I looked for a band gap of 2.916 eV, within 0.100 eV, among 11 crystals that contain calcium. Each candidate was calculated in turn, using PBEsol+D3(BJ) in VASP. I didn't relax the structures with the method used here. They had been relaxed with r2SCAN beforehand. These are the known mean atomic masses of the candidates:

```
candidate    structure  mean atomic mass (u)
CaSb2O6          P-31m                 42.18
CaBe2As2         P-3m1                 41.59
Ca3Ag3SbAs2      P-62m                 79.49
CaZn3O4           Amm2                 37.53
CaLaAlO4          I4mm                 38.57
Ca2Cu             Pnma                 47.90
CaMgCdO3          C2/m                 37.46
Ca2Pb             Pnma                 95.79
SrCa2As2         P-3m1                 63.52
CaMgO2            Pmmn                 24.10
BaCaSn2O6       P4/mmm                 51.08
```

Earlier results for crystals that contain calcium show that those with a higher mean atomic mass mostly have a smaller band gap. I used that to pick the next candidate. CaMgO2 came first, with a result of 4.193 eV. The result was above the target. So I went to a higher mean atomic mass and chose CaSb2O6 (42.18 u). That gave 2.925 eV. This one fits, so I stopped here.